To find the uniaxial strain along z that brings the minimum direct gap of BeSe (zinc blende) to 4.22 eV (within 0.01 eV), I ran a series of PBE calculations in the unnamed plane-wave code. I can only run the calculations at -3, -2.5, -2, -1, -0.5, 0, +0.5, +1.5, +2 and +3 %, so the answer has to come from one of those settings.

At −2.5 % the first calculation gives 4.32 eV. This is above the target, but one run isn't enough to know where to go, so the second run was at −2 %, giving 4.30 eV. A straight line through the last two runs reaches the target at about 0.00 %. The nearest setting I can use is 0 %, which gives 4.22 eV. That meets the target within the tolerance, after three runs.